At which share of Al replaced by Ga does the Poisson's ratio of AlAs (rock salt) reach 0.3015, within 0.0040? Calculations with PET-OMat-S in UPET answer this. Each candidate setting must come from this list: 0, 25, 50, 75 and 100 %.

At 75 %, the calculation returns 0.3264.

We are above the target but cannot yet tell which way to move, so the next run uses 100 % and returns 0.3522.

A linear estimate from the last two results points to about 51 %. We run the closest setting, 50 %, and get 0.3106.

That step helped but fell short, and the next run goes further, to 0 %, yielding 0.2741.

With 0 % and 50 % on either side of the target, we choose 25 % between them and obtain 0.3010.

That meets the target of 0.3015 within the tolerance, so no further runs are needed.